In this example we search 15 crystals that contain cobalt for a maximum zone-centre phonon frequency without LO shift of 217 cm⁻¹, allowing 20 cm⁻¹, and we calculate the maximum zone-centre phonon frequency without LO shift of one candidate at a time with PBEsol in the unnamed code.

To steer the search we use the mean atomic mass, which is already known for every candidate, as shown in the table below.

| candidate | structure | mean atomic mass (u) |
|---|---|---|
| Lu2FeCoC2 | Pmmm | 81.5 |
| TaAlCoRh | P4mm | 92.4 |
| MnCoSb4 | P2/m | 100.2 |
| V2Co | I4/mcm | 53.6 |
| Co2Ni3Si10 | I4/mmm | 38.3 |
| K2MnCoF6 | P4/mmm | 30.6 |
| CoNiPd4Sn2 | Pmmm | 97.6 |
| NaCoO2 | R-3m | 28.5 |
| CoCuRhMo | I-4m2 | 80.3 |
| TaAlCoCu | P4mm | 82.6 |
| Co2CuS4 | spinel | 44.2 |
| V3Co | Pm-3n | 52.9 |
| MnCoOsSi | F-43m | 83.0 |
| Al3CoNiCu | Cmcm | 43.7 |
| CoPdO2 | R-3m | 49.3 |

Since earlier results for crystals that contain cobalt mostly pair a higher mean atomic mass with a lower maximum zone-centre phonon frequency without LO shift, we can use the mean atomic mass to steer the search among these candidates.

The first candidate is V3Co, and the calculation gives a maximum zone-centre phonon frequency without LO shift of 381 cm⁻¹. This is too high, so a crystal with a higher mean atomic mass is chosen next: CoCuRhMo, with a mean atomic mass of 80.3 u. It gives 250 cm⁻¹. A straight line through the last two results puts the target at a mean atomic mass of about 87.2 u. Of the crystals left, MnCoOsSi comes nearest, with 83.0 u, and it gives 312 cm⁻¹. Contrary to the rule of thumb, MnCoOsSi took us further from the target, which shows that the mean atomic mass does not decide everything. The search goes on. As the last result is too high, we pick CoNiPd4Sn2, whose mean atomic mass of 97.6 u is higher, and find 230 cm⁻¹. With this result inside the tolerance, we have found the crystal we were looking for.